The task is to find, among 9 crystals that contain arsenic, a crystal whose maximum atomic spin moment is 6.635 μB within 0.200 μB. Each candidate is calculated in turn with PBEsol, using the unnamed plane-wave code.

Before the search, the mean nearest-neighbour distance of each candidate is known from previous calculations, as listed below.

| candidate | structure | mean nearest-neighbour distance (Å) |
|---|---|---|
| Mn3As2 | C2/m | 2.41 |
| Gd2GaAu2As | P-6m2 | 2.74 |
| CrMoAs4 | P2/m | 2.48 |
| Cu5As2O10 | P-1 | 1.78 |
| MnInAsSe | R3m | 2.54 |
| Ba2Mn2As2O | P6_3/mmc | 2.46 |
| Ca2Eu2As2O | Cmm2 | 2.59 |
| Eu3Zn6AsP5 | P31m | 2.52 |
| Co6AsP | C2 | 2.23 |

Earlier results hold a useful trend for crystals that contain arsenic. Their maximum atomic spin moments mostly rise with their mean nearest-neighbour distances, so a larger mean nearest-neighbour distance points to a larger maximum atomic spin moment, and this guides the choice.

1. Starting with Ba2Mn2As2O, the maximum atomic spin moment comes out as 3.557 μB.
2. This is too low, so the next candidate has a larger mean nearest-neighbour distance: Gd2GaAu2As, at 2.74 Å. It gives 6.963 μB.
3. Too high, so we move to a smaller mean nearest-neighbour distance. For Ca2Eu2As2O, with 2.59 Å, the result is 6.773 μB.

Its value matches the target of 6.635 μB within the tolerance, so this is the crystal we were looking for.